Using HSE06@PBE in GPAW 26.7.0, we calculate the electron affinity of 10 films with (10-10) faces that contain oxygen one by one until a value of 4.71 eV, within 0.10 eV, turns up. These calculations start from structures that had already been relaxed with r2SCAN.

From earlier calculations, the band gap of each candidate is already known:

```
candidate,crystal structure,film,band gap (eV)
MgO(10-10),wurtzite,8.6 Å,4.5
LaYO3(10-10),R32,5.2 Å,3.7
SiO2(10-10),R32,4.6 Å,5.7
HfGeO4(10-10),P6_3mc,5.2 Å,2.9
MgZn2Cd3O6(10-10),P31m,5.1 Å,2.8
YAuO2(10-10),P6_3/mmc,9.2 Å,3.4
KAlMo2O8(10-10),P-3m1,9.7 Å,2.1
ZnO(10-10),wurtzite,11.4 Å,2.6
HfSiO4(10-10),P6_3mc,5.1 Å,6.3
AlInO3(10-10),P6_3/mmc,8.5 Å,3.0
```

We choose candidates with one rule in mind: in earlier results for films with (10-10) faces that contain oxygen, those with a larger band gap mostly had a smaller electron affinity.

We start with MgZn2Cd3O6(10-10). Its electron affinity comes out as 4.32 eV.

Because the result is too low, ZnO(10-10) is calculated next. Its band gap of 2.6 eV is smaller, and it yields 4.67 eV.

That matches the target within the tolerance. This crystal is the one we were looking for.